Matching a target density of states near the Fermi level within crystals of space group P6_3/mmc

To find a crystal among 12 crystals of space group P6_3/mmc with a density of states near the Fermi level of 0.63 states/eV per atom to within 0.04 states/eV per atom, sequential WC calculations were carried out in Quantum ESPRESSO. Prior to these calculations, the structures were relaxed with r2SCAN.

For all candidates, the mean atomic mass was available beforehand and is listed below.

\begin{tabular}{lr}
\hline
candidate & mean atomic mass (u) \\
\hline
Mo2AlN & 58.22 \\
Ni3Sn & 73.70 \\
Pt2Si & 139.41 \\
Sc2Ga & 53.21 \\
Ni2Si & 48.49 \\
Ba3LiN & 86.59 \\
Sn & 118.71 \\
Sc2Al & 38.96 \\
Ru2Si & 76.74 \\
Co2Si & 48.65 \\
Pt3Sn & 175.99 \\
Au3Sn & 177.41 \\
\hline
\end{tabular}

For crystals of space group P6_3/mmc, earlier results indicated that the density of states near the Fermi level was mostly lower when the mean atomic mass was higher. The choice of candidates followed this trend. First, 0.76 states/eV per atom was obtained for Mo2AlN. The result exceeded the target, so a candidate with a higher mean atomic mass was calculated next. For Ni3Sn, with 73.70 u, the result was 0.61 states/eV per atom. The search among crystals ended here, as this candidate matched the target within the tolerance.